## Ru2BrCl5 (Amm2): finding the biaxial strain in the (001) plane that gives the wanted density of states near the Fermi level

Goal: a density of states near the Fermi level of 0.645 states/eV per atom for Ru2BrCl5 (Amm2), within 0.008 states/eV per atom, by adjusting the biaxial strain in the (001) plane. Calculations: PBE+D3(BJ), VASP 6.6.1. The only settings available for runs are -3, -1.5, 0, +1.5 and +3 %.

At 0 % the result is 0.718 states/eV per atom. The value is above the target. To see which direction lowers it, I ran +1.5 % next and got 0.761 states/eV per atom. By a straight line through the two latest results the target lies at about -2.5 %. At -3 %, the closest available, I get 0.645 states/eV per atom. This meets the target of 0.645 states/eV per atom within the tolerance, and I stopped after three runs.